### A crystal with a set volume per atom, sought among crystals that contain silicon

Target: a volume per atom of 25.829 Å³, within 0.900 Å³, among 14 crystals that contain silicon. Each candidate is calculated in turn with PBE in the unnamed plane-wave code. Listed below is the mean atomic mass of each candidate, known beforehand.

| candidate | structure | mean atomic mass (u) |
|---|---|---|
| Si3Sn4 | C2 | 79.87 |
| SiB2 | Pmmn | 16.57 |
| GaSi2S2 | P4_2/mnm | 38.00 |
| Si8N | P6/mmm | 26.52 |
| SiSn4 | F-43m | 100.58 |
| Si7B | P-4m2 | 25.93 |
| Si4C | P6/mmm | 24.87 |
| SiC7 | P3_1 | 14.02 |
| Nb2SiB2 | P6/mmm | 47.10 |
| Si2C3 | P4/mmm | 18.44 |
| Mo3Si | P6_3/mmc | 78.98 |
| Si3Ge | Pmmm | 39.22 |
| Si6Ge | C2/m | 34.45 |
| Ru2SiGe3 | P6_3/mmc | 74.69 |

The choice was guided by earlier results for crystals that contain silicon: where the mean atomic mass is higher, the volume per atom is mostly larger as well.

A first calculation, for SiC7, gives 6.875 Å³.

Below target, so the next candidate has a higher mean atomic mass: Si3Sn4 at 79.87 u, giving 25.677 Å³.

With this, a crystal matching the target of 25.829 Å³ is identified. The search ends here.